## Locating the strain along [110] under uniaxial stress at which MgO (rock salt) attains a prescribed mean nearest-neighbour distance

For MgO (rock salt), the aim is to find the strain along [110] under uniaxial stress at which the mean nearest-neighbour distance comes to 2.1050 Å within 0.0010 Å. Calculations with PBEsol, carried out in Quantum ESPRESSO, settle the matter. Only the settings -2.25, -1.5, -0.75 and 0 % are open to calculation, which means that the value in question has to be located within this fixed set.

Starting at -2.25 %, one obtains 2.0839 Å. It is known that stretching a crystal usually moves its atoms apart. With the current value too low, this fixes the side on which the search must continue, and the run with -1.5 % returned 2.0910 Å. A linear estimate from the last two results places the target at about -0.02 %, so the next run is made at 0 %, the closest setting available, and gives 2.1054 Å. The result falls within the tolerance of the target, and the search is complete after three runs.